The task is to find, among 12 crystals that contain calcium, a crystal with a mean nearest-neighbour distance of 2.504 Å, to within 0.020 Å. Each candidate is calculated separately with PET-MAD-S 1.6 in UPET 0.3.1. The mean atomic mass is already known for every candidate. It is listed below.

```
candidate,mean atomic mass (u)
Ca3LaSn2 (P-3m1),82.76
Ca2SeS (R-3m),47.80
CaZn2Cd3S6 (P3m1),58.37
CaAu2Sn2 (C2/m),134.29
CaMgCuS3 (P-62m),37.35
Ca3MgC4N8 (R-3m),19.04
Ca2AuP (Cmcm),77.03
CaPd2Ge2 (I4/mmm),79.64
Ca3PbF8 (P4/mmm),39.95
SrCaNF (R3m),40.18
Ca2PF (R-3m),32.53
CaZn2AsP (P2/m),55.35
```

In earlier results for crystals that contain calcium, crystals with a higher mean atomic mass mostly show a larger mean nearest-neighbour distance. The choice of candidate follows this trend.

Our first calculation is for Ca2AuP. The mean nearest-neighbour distance is 2.866 Å. Too high. To bring the value down, we move to a lower mean atomic mass. The next candidate is Ca2SeS with 47.80 u, and it gives 2.903 Å. For Ca2SeS the value went the wrong way, although the rule of thumb said otherwise. The mean atomic mass alone does not decide the outcome, and we continue. We are above the target, so the next crystal should have a lower mean atomic mass. Ca3MgC4N8 fits, with 19.04 u, and gives 1.513 Å. Following the straight line through the last two results leads to a mean atomic mass near 39.54 u. The best match left is Ca3PbF8, at 39.95 u. Its value is 2.393 Å. A linear estimate from the last two results points to a mean atomic mass of about 42.59 u. Among the remaining crystals, SrCaNF is closest at 40.18 u, and it yields 2.511 Å. That value is near enough to the target, and we stop here with this crystal.